## Pressure needed for a given Drude plasma energy in Be (hcp)

The question here is at which pressure the Drude plasma energy of Be (hcp) reaches 5.72 eV, within 0.01 eV. It is answered with PBEsol calculations in the unnamed plane-wave code. For this question the available runs cover 0, 2.5, 5 and 10 GPa only.

A first calculation at 0 GPa returns 5.68 eV. The opening run sat at the end of the available range and fell short of the target. Only one direction is left to try, so 5 GPa follows, with a result of 5.75 eV. A straight line through the last two runs reaches the target at about 2.9 GPa. The nearest available setting is 2.5 GPa, which gives 5.72 eV. The value is close enough to the target of 5.72 eV, which ends the search after three runs.

The following table gathers all of these runs in the order in which they were carried out.

```
pressure (GPa),Drude plasma energy (eV)
0,5.68
5,5.75
2.5,5.72
```